Our aim was to locate the biaxial strain in the (001) plane at which Hf3PbO8 (Immm) has a band gap of 1.660 eV, allowing a deviation of 0.040 eV, and we did this through a series of optB86b-vdW calculations in VASP. The geometries entering these calculations come from an earlier relaxation with r2SCAN. Our runs are restricted to -3, -2, -1 and 0 %, which means any answer must come from among these points.

At 0 %, the first calculation returned 1.406 eV. After the first run, made at an extreme of the range, came out too low, the direction of the search was fixed, and the following run at -1 % produced 1.581 eV. The value moved toward the target but did not reach it, so we pushed on to -3 % and obtained 1.939 eV. The runs at -3 % and -1 % enclose the target, and a run at -2 %, between the two, gave 1.759 eV. The search ended without a setting that meets the tolerance. The target of 1.660 eV lies between the results for the neighbouring settings -2 % and -1 %, but neither comes close enough, and the nearer of the two is -1 % with 1.581 eV. A straight line between the two results reaches the target at about -1.4 %.

All of the runs described above appear in the next table, listed in the sequence in which they were made.

```
strain (%)	band gap (eV)
0	1.406
-1	1.581
-3	1.939
-2	1.759
```